We look for a defect formation energy of 2.40 eV, within 0.05 eV, among 9 point defects in crystals that contain antimony, calculating one candidate at a time with PBE+D3(BJ) in VASP.

From earlier calculations we already know the outward shift of the neighbours for each candidate:

```
candidate    crystal structure                                                                       defect  mean outward shift of neighbours (Å)
Sb2Se3                    Pnma                            Sb-on-Se antisite (3-fold site), cell of 40 atoms                                  0.01
InSbTe3                    R3m                                          Te-on-In antisite, cell of 35 atoms                                  0.05
InSb3Te3Se3                 P1                            Se-on-Sb antisite (site 3 of 3), cell of 30 atoms                                  0.05
Sb2Te3                    R-3m  Te-on-Sb antisite, −1% biaxial strain in the (0001) plane, cell of 35 atoms                                  0.04
ScSb3Te6                   R3m                                   Te vacancy (site 4 of 6), cell of 29 atoms                                 -0.21
SbSeBr                    Pnma                                                 Sb vacancy, cell of 23 atoms                                 -0.32
Bi2SbTe3                  P3m1                            Sb-on-Bi antisite (site 2 of 4), cell of 36 atoms                                 -0.05
Sb8Se5S7                    Pm                                   Se vacancy (site 3 of 5), cell of 39 atoms                                 -0.21
Sb2S3                     C2/m                             S-on-Sb antisite (3-fold site), cell of 30 atoms                                 -0.04
```

Among point defects in crystals that contain antimony, a larger outward shift of the neighbours mostly goes with a lower defect formation energy, according to earlier results. This helps us choose.

1. Starting with the Sb-on-Bi antisite in Bi2SbTe3, we get a defect formation energy of 0.26 eV.
2. Since the value is too low, the next candidate has a smaller outward shift of the neighbours: the Sb vacancy in SbSeBr with -0.32 Å, giving 2.43 eV.

That is close enough to the target of 2.40 eV, so this crystal is the answer.